Which of the crystals of three elements has the density we want?

We search 16 crystals of three elements for one with a density of 3.7 g/cm³, allowing 0.4 g/cm³ either way. Each candidate is calculated on its own, with MACE-MPA-0 in MACE 0.3.16.

Before we start, the table shows the known mean atomic mass of every candidate.

```
candidate          mean atomic mass (u)
FeGePb (P4/mbm)                     112
TiTaSi2 (Immm)                       71
TiRu3O8 (P2/m)                       40
V2GaC (P6_3/mmc)                     46
Ti6AuIr (Pm-3)                       85
Ga2SbP (P-4m2)                       73
LaInN2 (P4/mmm)                      70
Ru4WMo3 (P-6m2)                     109
Nb8AsP7 (C2)                         65
NbVN2 (P-6m2)                        43
TaCrCo (P3m1)                        97
Mg2SeS (R3m)                         40
Mn2Ni9Pt (P4/mmm)                    69
CdSnO2 (Cm)                          66
CaSeO4 (P6_222)                      31
BeCu3S4 (P-43m)                      41
```

Here is a helpful pattern from earlier results: among crystals of three elements, the mean atomic mass and the density mostly rise together. So we let the mean atomic mass guide our choice.

For CdSnO2, the first one we try, the density is 5.7 g/cm³.

To bring the value down, we go to a crystal with a lower mean atomic mass: V2GaC, at 46 u. This gives 6.4 g/cm³.

The value for V2GaC went the wrong way, even though its mean atomic mass suggested otherwise. So the mean atomic mass is not all that counts, and we continue. Since the result is too high, the next candidate should have a lower mean atomic mass. We take CaSeO4 (31 u) and get 2.9 g/cm³.

Too low. So we look for a higher mean atomic mass and choose Mg2SeS, at 40 u. Its result is 2.6 g/cm³.

Here the rule of thumb fails, since Mg2SeS gives a value further from the target. The mean atomic mass is not all that matters, so we keep searching. Since the result is too low, the next candidate should have a higher mean atomic mass. We take NbVN2 (43 u) and get 7.2 g/cm³.

That is too high, so next we try a crystal with a lower mean atomic mass: BeCu3S4, whose mean atomic mass is 41 u. It gives 4.0 g/cm³.

So this is the crystal we were looking for, and the search stops here after six runs.